Question: at what pressure does the lattice parameter c of In2CoCu (P-6m2) reach 8.0348 Å, within 0.0080 Å? I answered this with PBEsol calculations in VASP. Only 0, 3, 6, 9 and 12 GPa can be run, and nothing in between.

The initial calculation at 0 GPa gives 8.1945 Å.

The last value is too high, and pressure usually shortens the lattice parameters. The next setting is therefore 3 GPa, with a result of 8.1451 Å.

Fitting a line through the last two results puts the target near 9.7 GPa. I ran the nearest setting, 9 GPa: 8.0672 Å.

A straight-line estimate through the last two runs gives about 11.5 GPa. Running the nearest setting, 12 GPa, yields 8.0350 Å.

The target was 8.0348 Å, and this result is within the tolerance, which ends the search.